Pressure as a means of setting the density of H2C3S2 (P2_1/c)

For H2C3S2 (P2_1/c), we seek the pressure that yields a density of 1.952 g/cm³ to within 0.020 g/cm³, by means of rVV10 calculations in VASP. The search is restricted to the discrete settings 0, 1.5, 3, 4.5 and 6 GPa.

The first calculation, at 4.5 GPa, gives 2.124 g/cm³. The present value is too high. Because pressure raises the density, the appropriate next setting is 1.5 GPa, and this yields 1.945 g/cm³. Agreement with 1.952 g/cm³ is thus achieved within the tolerance, concluding the search after two runs. Interpolating between the calculated points, the target of 1.952 g/cm³ itself would be attained at about 1.62 GPa.